**Finding a target volume per atom among crystals that contain niobium**

The question here is which of 10 crystals that contain niobium reaches a volume per atom of 15.767 Å³, within 0.200 Å³. Candidates are calculated one after the other with GAM, using VASP.

The table below lists the mean atomic mass of each candidate, which was known before the search began.

```
candidate,mean atomic mass (u)
ZrNb2CN2 (I4/mmm),53
NbPt2 (I4/mmm),161
Nb2MoCN2 (I4/mmm),54
NbPt (CsCl type),144
Sr2NbAlO6 (P4/mmm),39
Nb2CuRu (Cmmm),88
Nb2VCN2 (I4/mmm),46
TiNb2CN2 (I4/mmm),46
NbAl3Ni2 (P4/mmm),49
Sr2NbAlO6 (Fm-3m),39
```

For crystals that contain niobium, the mean atomic mass and the volume per atom have mostly risen together in earlier results. Those with a higher mean atomic mass tend to have a larger volume per atom, and this guides the choice.

The search starts with NbAl3Ni2, whose volume per atom turns out to be 13.498 Å³. Too low, so the next choice is Nb2CuRu, whose mean atomic mass is higher (88 u). The result is 15.683 Å³. It matches the target of 15.767 Å³, so the search ends here.